The question was what pressure brings the band gap of CdSe (zinc blende) to 0.58 eV, give or take 0.01 eV. I searched for the answer with PBE+SOC in Elk 10.4.9. The structures themselves come from an earlier relaxation with PBEsol. Runs are possible only at 0, 1.5, 3 and 4.5 GPa.

My first run, at 1.5 GPa, gave 0.53 eV. The result fell short of the target. I needed a second point to find the direction, so I tried 4.5 GPa. That gave 0.62 eV. Following a straight line through the last two results, I expected the target near 3.2 GPa. So I tried 3 GPa, the nearest setting, and got 0.58 eV. This meets the target of 0.58 eV within the tolerance, and I ended the search after three runs.